It was to be determined which of 8 crystals that contain rhenium has a maximum atomic spin moment of 1.30 μB within 0.03 μB. Candidates were calculated one after the other using VASP 6.6.1 at the r2SCAN level. Prior to these calculations, the structures were relaxed with rev-vdW-DF2.

From earlier calculations, the following values of density of states near the Fermi level are available for the candidates.

```
candidate  structure  DOS within 0.2 eV of the Fermi level (states/eV per atom)
ReSnSe2S2       P3m1                                                      0.405
VReTe2Se2      P-6m2                                                      0.408
Re2Te3Se        P3m1                                                      0.459
ReTe2      CdI2 type                                                      0.577
ReMoTeSe3       P3m1                                                      0.356
ReSnSe4         P2/m                                                      0.413
PtReTe4         P2/m                                                      0.522
ReWTeSe3        P3m1                                                      0.332
```

The selection is guided by earlier results for crystals that contain rhenium, in which a higher density of states near the Fermi level mostly went with a larger maximum atomic spin moment. The first candidate was ReMoTeSe3, for which a maximum atomic spin moment of 0.85 μB was obtained. A result below the target was obtained, so Re2Te3Se was selected, having a higher density of states near the Fermi level of 0.459 states/eV per atom. The calculation gave 1.03 μB. Since the last result was too low, a candidate with a higher density of states near the Fermi level was taken. For PtReTe4 (0.522 states/eV per atom), 1.31 μB was obtained. The target of 1.30 μB is thus met within the tolerance, and the search is concluded after three runs.